## Data on crystals that contain arsenic: selection by volume per atom

A crystal with a volume per atom of 14.35 Å³, to within 0.70 Å³, is to be found among 12 crystals that contain arsenic. Each candidate is calculated in turn with PBE+D3(BJ) in the unnamed plane-wave code.

Known values of the mean atomic mass for the candidates are given in the following table.

| candidate | structure | mean atomic mass (u) |
|---|---|---|
| AlB2As3 | P-6m2 | 45.56 |
| NbAsS4 | I-4 | 49.34 |
| Hg2AsCl | R3m | 127.89 |
| Ge3As4 | P-43m | 73.94 |
| Cd2AsI | R3m | 106.66 |
| ScTaAs2Cl2 | P2/m | 74.44 |
| AsF5 | I4/m | 28.32 |
| LuTlAsCl | R3m | 122.43 |
| As4Te3S3 | P2/m | 77.87 |
| SrPbAsBr | Pmm2 | 112.41 |
| Al2AsN | P3m1 | 35.72 |
| AlBAs2 | P-6m2 | 46.91 |

In the earlier results for crystals that contain arsenic, the volume per atom was mostly larger for crystals whose mean atomic mass is higher. This trend guided the order in which candidates were examined.

The first candidate is LuTlAsCl, and its volume per atom comes out as 28.03 Å³. With the result too high, Ge3As4 is taken next, as its mean atomic mass of 73.94 u is lower. It gives 22.92 Å³. The last value lies above the target. Moving to a lower mean atomic mass, Al2AsN (35.72 u) is calculated, and 14.00 Å³ is obtained. The target 14.35 Å³ is thereby met, so this crystal was taken as the one looked for.